Search among crystals of space group P-3m1 that contain sulfur for a set elastic constant C33

Among 12 crystals of space group P-3m1 that contain sulfur, one with an elastic constant C33 of 37.12 GPa (tolerance 0.40 GPa) is sought. The elastic constant C33 is calculated candidate by candidate using PBE+D3(BJ) in the unnamed plane-wave code.

Previously calculated values of the formation energy are as follows for each candidate.

| candidate | formation energy (eV/atom) |
|---|---|
| NbSnS4 | −0.7963 |
| Al2SeS | −0.7817 |
| GeSeS | −0.2452 |
| Al2SeS2 | −0.8340 |
| ZrTiSe2S2 | −1.3899 |
| Hf3Se2S4 | −1.5663 |
| Ti2SnS6 | −1.0978 |
| Ga2SeS | −0.6378 |
| In2SeS | −0.5318 |
| Zr3Hf4TiS16 | −1.6418 |
| ZrSnS4 | −1.1114 |
| ZrSeS | −1.5066 |

Candidates are picked using a trend seen in earlier results for crystals of space group P-3m1 that contain sulfur, where a higher formation energy mostly goes with a lower elastic constant C33. The first candidate is Al2SeS2, with an elastic constant C33 of 43.60 GPa. The result exceeds the target, so a crystal with a higher formation energy is needed. GeSeS, with −0.2452 eV/atom, gives 33.48 GPa. Drawing a straight line through the two latest results gives a formation energy of about −0.4570 eV/atom. In2SeS, with −0.5318 eV/atom, is the nearest of those remaining and gives 37.44 GPa. This is the crystal being sought, so the search ends here.